Which strain along [001] under uniaxial stress yields the wanted volume per atom in Zn2GaCuS4 (I-42m)

Which strain along [001] under uniaxial stress gives Zn2GaCuS4 (I-42m) a volume per atom of 18.25 Å³? A deviation of up to 0.01 Å³ is accepted. The volume per atom is calculated with LDA in CP2K 2026.2. The available settings are -1.5, -0.75, 0, +0.75 and +1.5 %. No others can be computed.

At 0 %, the result is 18.28 Å³.

So far the result is too high. We know that stretching a crystal usually gives it more volume. That points to −0.75 %, which gives 18.25 Å³.

This meets the target, 18.25 Å³, within the tolerance. The search took two runs.